Aim of this experiment: find, among 13 crystals that contain sodium, one with a formation energy of -0.41 eV/atom (tolerance 0.08 eV/atom). Method: optB88-vdW in CP2K, one candidate after the other. The table below lists the mean nearest-neighbour distance of each candidate, known from earlier calculations.

| candidate | structure | mean nearest-neighbour distance (Å) |
|---|---|---|
| Na2GaInS4 | I-4 | 2.456 |
| NaBi | P4/mmm | 3.467 |
| NaPdSi2 | Cmcm | 2.577 |
| Na2Cd3Se4 | P-43m | 2.757 |
| Na2TaNbS6 | R3 | 2.410 |
| NaLiTaNbS6 | R3 | 2.388 |
| NaGaTe2 | R3m | 3.025 |
| NaAgSe | P4/nmm | 2.884 |
| NaPb | CsCl type | 3.350 |
| NaAuTe | P6_3/mmc | 2.982 |
| CsRbNaYCl6 | F-43m | 2.858 |
| CsNaYTlCl6 | F-43m | 2.853 |
| Na6GeTe | P-6m2 | 2.975 |

To guide the choice, we rely on a trend seen in earlier results for crystals that contain sodium: where the mean nearest-neighbour distance is larger, the formation energy is mostly higher as well.

For NaAuTe, the first candidate, the formation energy is -0.51 eV/atom. We are below the target and go to a larger mean nearest-neighbour distance: the calculation for NaGaTe2, with a mean nearest-neighbour distance of 3.025 Å, yields -0.36 eV/atom. This crystal is therefore the one we were looking for, and the search ends after two runs.